This section asks which biaxial strain in the (001) plane gives SrCaTiO4 (I4mm) a volume per atom of 12.841 Å³, within 0.020 Å³, and answers it with rigid-ion Morse calculations in LAMMPS. Calculations can be done at -3, -2, -1 and 0 % and at no other setting.

At 0 %, the first run gives 13.142 Å³. It is known that stretching a crystal usually gives it more volume. With the current value too high, the search continues at −1 %, which yields 12.995 Å³. A straight line through the two latest results crosses the target near −2.0 %. The closest available setting is −2 %, and it yields 12.854 Å³. With this value the target of 12.841 Å³ is met, and no further run is needed.